The aim was to find which of 10 films that contain carbon had an electron affinity of 2.54 eV, within 0.10 eV. The electron affinity was calculated for one candidate at a time with r2SCAN in GPAW 26.7.0. Values of the band gap from earlier calculations are given below for all candidates.

```
candidate,crystal structure,film,band gap (eV)
Al2CO(11-20),P-6m2,8.6 Å,2.761
GeSiC2(100),P-4m2,"11.0 Å, H-capped",2.224
Na2PtC2(11-20),P-3m1,9.1 Å,0.303
HfSi2C3(110),Cmc2_1,5.0 Å,1.332
Ag2CO3(001),P2_1/m,14.8 Å,1.104
Si2Ge2SnC(11-20),P3m1,7.6 Å,0.156
SnC(110),zinc blende,"10.8 Å, H-capped",1.934
Rb2PtC2(11-20),P-3m1,11.0 Å,0.966
SiC(110),zinc blende,"4.6 Å, H-capped",3.126
KCSN(010),Pbcm,13.1 Å,4.625
```

For films that contain carbon, a larger band gap had mostly gone with a smaller electron affinity in earlier results, and this was used to decide which candidate to try.

The first candidate was Si2Ge2SnC(11-20), with an electron affinity of 4.68 eV. Being too high, the result pointed to a larger band gap. GeSiC2(100) (2.224 eV) was calculated next and gave 2.62 eV. The crystal sought had been found, after two runs.